At which strain along [0001] under uniaxial stress does Al2GaSb3 (P3m1) have a transverse strain of 0.209 %, within 0.050 %? The calculations below, done with PET-OMAD-S in UPET, answer this. The available settings for runs are -2.4, -1.2, +1.2 and +2.4 %, and no others.

The first setting is -2.4 %. The result is 0.508 %.

The value so far is too high. Since a crystal that is stretched in one direction usually shrinks across it, the next run was -1.2 %, which gave 0.242 %. That is close enough to 0.209 %, so no further runs are needed.